At which biaxial strain in the (001) plane does the density of Sc2AlInN4 (Pmmm) reach 5.35 g/cm³, within 0.01 g/cm³? This section answers the question with PET-OMat-S calculations in UPET. The runs can only be made at the following settings: -1.5, -0.75, 0, +0.75 and +1.5 %.

A first calculation at +1.5 % yields 5.21 g/cm³. At this point the value is too low. It is known that stretching a crystal usually lowers its density, so the search moves to +0.75 %. The result there is 5.27 g/cm³. Following a straight line through the last two points, the target should lie near -0.25 %. So the next run is at 0 %, the closest setting, and gives 5.33 g/cm³. The direction is right and the step too small. The next run, at -0.75 %, gives 5.39 g/cm³. Since -0.75 % and 0 % are neighbours and their results bracket 5.35 g/cm³ without either being close enough, no setting satisfies the tolerance. We report 0 % as the closest, with 5.33 g/cm³, and note that linear interpolation gives about -0.25 % for the target.